For Ta2O5 (Pmm2), the biaxial strain in the (001) plane was sought at which the calculated band gap equals 1.869 eV within 0.010 eV. All runs used PBEsol in SIESTA 5.4.2. Structural relaxation had been carried out separately with PBE, prior to the calculations reported here. Runs are restricted to -2, -1, 0, +1 and +2 %.

The search begins at +2 %, where the result is 1.677 eV. Here the opening run sat at a limit of the range and came out too low. The search therefore turns to the remaining side, where 0 % gives 1.795 eV. Next, −1 % is chosen as the available setting nearest to −1.3 %, where a straight line through the last two results meets the target. It gives 1.849 eV. The last step went in the right direction but not far enough, so the next run is at −2 %, which gives 1.897 eV. Between the adjacent settings −2 % and −1 % the results enclose 1.869 eV without either lying within the tolerance. A linear estimate between them gives about −1.4 %. The closest of the computed results is 1.849 eV, obtained for −1 %.